**Finding the biaxial strain in the (110) plane that gives HfIn3N4 (Pm-3m) a chosen volume per atom**

At what biaxial strain in the (110) plane does the volume per atom of HfIn3N4 (Pm-3m) come to 12.76 Å³, give or take 0.01 Å³? This search answers the question with PBEsol calculations run in the unnamed code. Runs are available at -0.8, 0, +0.8 and +1.6 % and at no other settings.

Starting at 0 %, we get a result of 12.66 Å³. The value obtained so far is too low. Since stretching a crystal usually gives it more volume, the next run uses +1.6 %, which gives 12.86 Å³.

Fitting a straight line through the last two runs, we expect the target near +0.80 %. The closest setting available is +0.8 %, and there the result is 12.76 Å³. With this result inside the tolerance, we stop after three runs.